The goal was to identify which of 14 crystals of space group I4mm has a formation energy of -2.725 eV/atom to within 0.040 eV/atom. For this purpose, the formation energy was calculated with SevenNet-l3i5 in SevenNet, one candidate after another. The following table gives, for each candidate, the mean nearest-neighbour distance known from earlier calculations.

| candidate | mean nearest-neighbour distance (Å) |
|---|---|
| HfNb2V2N5 | 2.1043 |
| Ti2NbCN2 | 2.1346 |
| CoNiMoSi6 | 2.3552 |
| HfTa3NbC5 | 2.2335 |
| YScInN3 | 2.2826 |
| BaCdPbO4 | 2.1874 |
| Zr4Ti4ZnAg3 | 2.8749 |
| TaNb3Ge4Sb2As2 | 2.7203 |
| TaNbCrC3 | 2.1244 |
| Ti2VCN2 | 2.0801 |
| CoNiRuSi6 | 2.3363 |
| Nb2WCN2 | 2.1511 |
| SrLi2TaNbO7 | 2.0496 |
| TaNb3Ge4Sn2Sb2 | 2.7589 |

Earlier results for crystals of space group I4mm show that those with a larger mean nearest-neighbour distance mostly also have a higher formation energy, and this trend guided the choice among the candidates.

The initial calculation, for CoNiRuSi6, gives -0.440 eV/atom.

This is above the target, so we turned to a crystal with a smaller mean nearest-neighbour distance, namely SrLi2TaNbO7 (2.0496 Å), which gives -2.707 eV/atom.

The crystal thus meets the target of -2.725 eV/atom within the tolerance and is the one the search was aimed at.